# Finding the pressure that gives SiC (zinc blende) the wanted phonon-limited electron mobility at 300 K

The question here is at which pressure the phonon-limited electron mobility at 300 K of SiC (zinc blende) reaches 2180.6 cm²/(V s), within 5.0 cm²/(V s). We answer it with PBEsol calculations in Quantum ESPRESSO 7.5. For the mobility, the bands were fitted to HSE06 in VASP, and the electron–phonon couplings come from a GGA in Quantum ESPRESSO. The available settings are 0, 5, 10 and 15 GPa, and no others can be run.

At 0 GPa, the first calculation gives 2040.4 cm²/(V s). With the first run at one end of the range and its value too low, the remaining choices all lie on one side. Running 5 GPa gives 2181.6 cm²/(V s). The target of 2180.6 cm²/(V s) is met within the tolerance, and the search ends here. For reference, interpolation between the runs gives about 4.96 GPa for exactly 2180.6 cm²/(V s).